We seek the pressure at which Li4GeCO6 (C2) has a volume per atom of 8.90 Å³. A deviation of 0.09 Å³ is accepted. The volume per atom is calculated with SevenNet-l3i5, using SevenNet 0.13.0. The choice of setting is limited. A run can be made at 0, 4, 8, 12 and 16 GPa only.

We begin at 0 GPa. The result is 10.34 Å³. The current value is too high. We recall that pressure lowers the volume per atom. This points to 4 GPa as the next setting, and the calculation gives 9.67 Å³. On a linear estimate, the target lies at about 8.6 GPa. The nearest setting we can use is 8 GPa. There the value is 9.22 Å³. A straight line through the two latest results suggests about 10.8 GPa. Since 12 GPa is the nearest setting, we run there. It gives 8.88 Å³. The target of 8.90 Å³ is thus met. The search required four runs.